We want the biaxial strain in the (001) plane at which the volume per atom of Al2CuRh (P4mm) comes to 14.32 Å³, give or take 0.03 Å³. Calculations with PBE in GPAW 26.7.0 should tell us. The choice is restricted to the settings we can actually run, which are -2, -1, 0, +1 and +2 %.

The first run, at 0 %, gives 14.14 Å³. So far the result is too low. We know that stretching a crystal usually gives it more volume, so that points to +2 % as the next setting. It gives 14.50 Å³.

From the last two runs, a linear estimate lands at about +1.0 %. The closest setting we can use is +1 %. Result: 14.31 Å³. That is inside the tolerance, so the search stops here after three runs.